Using r2SCAN in GPAW 26.7.0, we will calculate the formation energy of 9 crystals that contain tungsten one by one until we find one at −2.575 eV/atom, allowing a deviation of 0.100 eV/atom.

To guide the choice, the table below gives the known mean atomic mass for every candidate.

```
candidate        mean atomic mass (u)
TiWSi2O8 (Imm2)                 34.66
Ti2WSi6 (C222)                  49.79
TaNb2Al2W3 (C2)                121.53
TiW (R-3m)                     115.85
TiWO5 (Amm2)                    44.53
WSiGe (C2/m)                    94.85
HfNbWC3 (P3m1)                  81.88
W2Mo3N5 (P-6m2)                 72.56
TaWSi3Ge (Cm)                   86.95
```

Among crystals that contain tungsten, those with a higher mean atomic mass have mostly shown a higher formation energy in earlier results. That rule guides the choice here.

We begin with W2Mo3N5. Its calculated formation energy is −0.328 eV/atom.

Because the result is too high, we choose TiWSi2O8, whose mean atomic mass of 34.66 u is lower. Its result is −2.614 eV/atom.

This is the crystal we were looking for, so the search is finished.